Using PBEsol in VASP 6.6.1, I looked for the biaxial strain in the (010) plane at which the mean nearest-neighbour distance of Al4Sb3As (Cm) equals 2.5793 Å to within 0.0020 Å. I could only run the calculations at -1.5, -0.75, 0, +0.75 and +1.5 %, so the answer has to come from those settings.

At 0 %, the result is 2.5690 Å. So far the value was too low. It is well established that stretching a crystal usually moves its atoms apart, so the next setting to try was +1.5 %, and it gave 2.5878 Å. A straight line through the last two runs reaches the target at about +0.82 %. The nearest setting available is +0.75 %, and it gives 2.5792 Å. That result lies within the tolerance, so three runs were all it took.